Among 17 crystals that contain sulfur, which one has a formation energy of −1.0461 eV/atom, within 0.0600 eV/atom? SevenNet-0+D3(BJ) calculations in SevenNet 0.13.0 are run for one candidate at a time. Known volume per atom, taken from earlier calculations, per candidate:

<table>
<tr><th>candidate</th><th>structure</th><th>volume per atom (Å³)</th></tr>
<tr><td>BiSbS2I2</td><td>Pmn2_1</td><td>29.453</td></tr>
<tr><td>Cd5SeS4</td><td>Imm2</td><td>25.910</td></tr>
<tr><td>Sn3Se4S2</td><td>C2/m</td><td>24.070</td></tr>
<tr><td>Zr3HfSe6S2</td><td>Pm</td><td>23.596</td></tr>
<tr><td>Sb4Te3S3</td><td>C2/m</td><td>28.240</td></tr>
<tr><td>NaTaS3</td><td>R3c</td><td>21.121</td></tr>
<tr><td>In2HgS4</td><td>I-4</td><td>25.490</td></tr>
<tr><td>Hg5SeS4</td><td>Imm2</td><td>26.688</td></tr>
<tr><td>Th2SN2</td><td>I4/mmm</td><td>19.543</td></tr>
<tr><td>Mg2HgSeS2</td><td>Imm2</td><td>24.554</td></tr>
<tr><td>MgZnCd2S4</td><td>P3m1</td><td>22.981</td></tr>
<tr><td>CdS</td><td>rock salt</td><td>20.049</td></tr>
<tr><td>Al4TeSeS2</td><td>R3m</td><td>23.939</td></tr>
<tr><td>Hf3SeS5</td><td>Cm</td><td>21.800</td></tr>
<tr><td>In4Cu3AgS8</td><td>C2</td><td>21.652</td></tr>
<tr><td>ZnGa2Se2S2</td><td>Cmm2</td><td>22.113</td></tr>
<tr><td>ZnCd3SeS3</td><td>P1</td><td>24.515</td></tr>
</table>

The choice follows a trend seen in earlier results for crystals that contain sulfur. There, a larger volume per atom mostly means a higher formation energy. The search starts with Sn3Se4S2. The result is −0.4535 eV/atom. This is too high. The next candidate is NaTaS3, whose volume per atom is smaller, at 21.121 Å³. It gives −1.0417 eV/atom. This crystal meets the target. Done.